We searched for the biaxial strain in its plane that gave SnSe2 (single layer) a film height of 3.23 Å, within 0.01 Å. The calculations used SevenNet-0+D3(BJ) in SevenNet. The answer had to come from runs at -1.2, 0, +1.2 and +2.4 %. Those were the only settings allowed.

We started at 0 %. The result was 3.19 Å. The result fell short. We needed a second point, so we ran at -1.2 %. The value was 3.23 Å. The target was 3.23 Å, and this result fell within the tolerance. The search ended.